Density of BaNa2MgP2O8 (P-3) as a function of biaxial strain in the (0001) plane

At which biaxial strain in the (0001) plane does the density of BaNa2MgP2O8 (P-3) come to 3.98 g/cm³, within 0.01 g/cm³? I used PET-MAD-S 1.6 calculations in UPET 0.3.1 to find out. Only the settings -2.25, -1.5, -0.75 and 0 % are open to calculation here.

A first calculation at 0 % gives 3.90 g/cm³. So far the value is too low. Since stretching a crystal usually lowers its density, I moved to -0.75 %, which gives 3.94 g/cm³. The linear estimate from the last two runs is about -1.50 %. I used -1.5 %, the nearest setting available, and it gives 3.98 g/cm³. That result lies close enough to the target of 3.98 g/cm³, and the search stops after three runs.